Screening crystals that contain aluminium for a given effective electron mass

Which of 9 crystals that contain aluminium has an effective electron mass of 0.14 mₑ, within 0.01 mₑ? To answer this, the effective electron mass is computed with PBE+D2, using Quantum ESPRESSO, for one candidate at a time. Before these calculations, the structures had been relaxed with PBE. For each candidate, the band gap has already been calculated. These values are given in the table that follows.

\begin{tabular}{lrr}
\hline
candidate & structure & band gap (eV) \\
\hline
Al4Sb3As & Amm2 & 0.42 \\
AlGaIn2S6 & R3 & 0.74 \\
YAl2In3N6 & Cm & 0.86 \\
Al3SbAsP & P3m1 & 0.56 \\
YAl2Ga3N6 & Cm & 1.98 \\
Al4AsP3 & Amm2 & 1.35 \\
AlGaCu2O4 & P2/m & 1.27 \\
AlGaIn2O6 & R3 & 1.93 \\
ScAlIn2N4 & Cm & 1.21 \\
\hline
\end{tabular}

In earlier results for crystals that contain aluminium, those with a larger band gap mostly had a larger effective electron mass. The search relies on this trend when choosing candidates.

The first calculation is made for Al4Sb3As and yields 0.09 mₑ. Since the result is below the target, a crystal with a larger band gap is chosen next. This is Al3SbAsP, whose band gap is 0.56 eV, and its result is 0.15 mₑ. Since this result is within the tolerance of the target value, the search among the candidates is complete.